**Biaxial strain in the (001) plane needed to reach a target minimum direct gap for SnSiO4 (Pmn2_1)**

For SnSiO4 (Pmn2_1), runs with r2SCAN in VASP search for the biaxial strain in the (001) plane that brings the minimum direct gap to 2.561 eV, within 0.010 eV. Prior to these calculations, PBE was used to relax the structures. Runs are possible only at -1, -0.5, 0, +0.5 and +1 %.

The search begins at 0 %, with a result of 2.441 eV. That is too low, and one run does not show which way to go, so a second run follows at +0.5 %. It gives 2.377 eV. Following a straight line through the last two runs leads to about -0.94 %. At -1 %, nearest to that, the result is 2.566 eV. The target of 2.561 eV is met within the tolerance, and the search is complete after three runs.

Below, the runs appear in the sequence in which they were carried out.

```
strain (%)  minimum direct gap (eV)
0                             2.441
0.5                           2.377
-1                            2.566
```